### How the density of Zr2HfSe3S3 (P3m1) depends on strain along [11-20] under uniaxial stress

For Zr2HfSe3S3 (P3m1), I searched for the strain along [11-20] under uniaxial stress that gives a density of 5.514 g/cm³, within 0.008 g/cm³. The runs used PET-MAD-S 1.6+D3(BJ) in UPET 0.3.1. Any run would have to use one of -4.5, -3, -1.5 and 0 %.

Starting at 0 %, I got 5.359 g/cm³. Right now the value is too low. Since stretching a crystal usually lowers its density, I moved to -3 %. The value there is 5.458 g/cm³.

A linear estimate through the last two runs points to about -4.7 %. -4.5 % is the nearest setting available, and it gives 5.511 g/cm³. That is close enough to the target of 5.514 g/cm³, and I stopped there.